**The strain along [001] under uniaxial stress that gives TiSi2 (Fddd) a chosen density**

The target is a density of 4.199 g/cm³ for TiSi2 (Fddd), within 0.006 g/cm³. The setting to vary is strain along [001] under uniaxial stress. Each run uses PBEsol in GPAW 26.7.0. The settings at which a calculation may be performed are restricted to -2, -1, 0, +1 and +2 %.

A first calculation at -1 % gives 4.188 g/cm³. So far the result was too low. It is known that stretching a crystal usually lowers its density. That pointed to -2 % as the next setting. The run gave 4.217 g/cm³. Result: no setting fits. The neighbours -2 % and -1 % straddle the target of 4.199 g/cm³. Both miss it by more than the tolerance. The closer value is 4.188 g/cm³, for -1 %. A straight line between the two results reaches the target at about -1.4 %.